Among 14 crystals of the Cu3Au type that contain carbon, one with a density of 3.4 g/cm³, within 0.4 g/cm³, was searched for by calculating candidates one by one with PBE in the unnamed code.

Each candidate's mean atomic mass, known in advance, appears in the table below.

| candidate | mean atomic mass (u) |
|---|---|
| Cd3C | 87 |
| PtC3 | 58 |
| HfC3 | 54 |
| WC3 | 55 |
| Os3C | 146 |
| CdC3 | 37 |
| SiC3 | 16 |
| Ba3C | 106 |
| Hf3C | 137 |
| Sn3C | 92 |
| Sc3C | 37 |
| TaC3 | 54 |
| FeC3 | 23 |
| Ca3C | 33 |

Among crystals of the Cu3Au type that contain carbon, a higher mean atomic mass has mostly gone with a higher density in earlier results. The search was guided by this relation.

For Sn3C, the first candidate, the calculated density is 6.8 g/cm³. Being too high, the value calls for a lower mean atomic mass. For WC3, with 55 u, the result is 10.6 g/cm³. The result for WC3 moved away from the target, contrary to the rule of thumb, so the mean atomic mass is evidently not the only factor. The search continues. With the value above the target, we turned to SiC3, whose mean atomic mass is lower at 16 u, giving 3.2 g/cm³. No other candidates were needed, because this crystal meets the target of 3.4 g/cm³ within the tolerance.